A search among films with (11-20) faces for a chosen ionisation energy

My question here is which of 11 films with (11-20) faces reaches an ionisation energy of 6.084 eV, with a tolerance of 0.100 eV. I answered it by calculating candidates one after another with WC in SIESTA. I begin with the band gap of the candidates, known from earlier calculations and given in the table below.

```
candidate,crystal structure,film,band gap (eV)
CdZnS2(11-20),R3m,8.0 Å,2.20
LuScBiSb(11-20),R3m,4.3 Å,0.39
LaOF(11-20),R-3m,4.0 Å,4.25
CsBiF6(11-20),–,"8 Å, F at the surface",2.60
SnPbSeS(11-20),R3m,8.4 Å,0.99
AlInAs2(11-20),R3m,8.4 Å,1.20
K4NaCl5(11-20),R-3m,4.4 Å,5.20
Si7C(11-20),P3m1,7.3 Å,0.41
Mg2Zn2SeS3(11-20),P3m1,5.9 Å,2.92
Bi(11-20),R-3m,6.9 Å,0.28
CsBiHF5(11-20),–,"8 Å, H at the surface",3.24
```

Earlier results for films with (11-20) faces show that those with a larger band gap mostly have a higher ionisation energy. I use this to guide the choice of the next candidate.

A first calculation, for CsBiHF5(11-20), gives 8.013 eV.

The result is above the target. Moving to a smaller band gap, I took AlInAs2(11-20), at 1.20 eV, which gives 5.112 eV.

From the last two results, a linear estimate gives a band gap of about 1.88 eV for the target. The candidate left with the closest band gap is CdZnS2(11-20) (2.20 eV), and it gives 6.017 eV.

This is the crystal I was looking for, so the search ends here, after three runs.